# The substitution energy across silicon-doped crystals: a search for one value

The task: find, among 10 silicon-doped crystals, a crystal whose substitution energy is 6.418 eV, within 0.300 eV. Each candidate gets its own PBEsol calculation in VASP 6.6.1. Earlier calculations give the change in volume per atom of each candidate:

```
candidate,crystal structure,defect,change in volume (%)
AlInCdO4,R3m,"Si-doped, cell of 28 atoms",-0.02
ScInN2,P4/mmm,"Si-doped, cell of 32 atoms",-1.94
AlBN2,P3m1,"Si-doped, −2% biaxial strain in the (0001) plane, cell of 32 atoms",0.09
B2PN,P3m1,"Si-doped, cell of 48 atoms",0.17
BN,zinc blende,"Si-doped, cell of 54 atoms",3.83
In3SbAs2,P3m1,"Si-doped, cell of 24 atoms",-2.31
Al9CuAg2,P4/mmm,"Si-doped, cell of 48 atoms",-0.25
CdGeAsP,R3m,"Si-doped, cell of 28 atoms",-1.04
TiTaAl4,Amm2,"Si-doped, cell of 36 atoms",-0.47
HfAl3,I4/mmm,"Si-doped, cell of 32 atoms",-0.51
```

Earlier results on silicon-doped crystals point to a trend: where the change in volume per atom is larger, the substitution energy is mostly higher. This trend guides the choice.

First we calculate Si-doped In3SbAs2, which gives a substitution energy of 0.814 eV. We need a higher value, so we choose Si-doped B2PN, with a larger change in volume per atom of 0.17 %. Its result is 1.222 eV. That is too low, so we turn to a crystal with a larger change in volume per atom: Si-doped BN, with 3.83 %. It gives 11.629 eV. After three runs, we stop the search. The rule and the results point to a change in volume per atom between 0.17 % and 3.83 %, and no candidate we have not yet tried lies in that window. Si-doped B2PN comes closest, with 1.222 eV.